The target is a mean nearest-neighbour distance of 2.3963 Å for Ga4As3P (Cm), with a tolerance of 0.0020 Å. The biaxial strain in the (001) plane is varied between runs, each calculated with PBEsol in VASP 6.6.1. At settings other than -3, -2, -1 and 0 %, no runs could be done.

The search begins at 0 %, where the result is 2.4047 Å. The current result is too high, and stretching a crystal usually moves its atoms apart. This fixes the side on which the next setting is chosen. At −2 % the calculation gives 2.3837 Å. Drawing a straight line through the two most recent results gives an estimate of about −0.8 %. At the nearest available setting, −1 %, the value is 2.3951 Å. The result therefore agrees with the target of 2.3963 Å within the tolerance, and no further run is needed.

The runs are summarized below in the order in which they were performed.

```
strain (%)  mean nearest-neighbour distance (Å)
0                                        2.4047
−2                                       2.3837
−1                                       2.3951
```